This search finds the pressure for which the volume per atom of GaP (R-3m) equals 17.615 Å³ within 0.100 Å³. Calculations: LDA, Quantum ESPRESSO 7.5. We can only run the calculations at 0, 4, 8 and 12 GPa.

A first calculation at 0 GPa returns 19.640 Å³. The value so far is too high. Since pressure lowers the volume per atom, the next setting is 8 GPa. It gives 18.125 Å³. The linear estimate is about 10.7 GPa. We use 12 GPa, the nearest setting, and obtain 17.555 Å³. This is within the tolerance, so the search ends.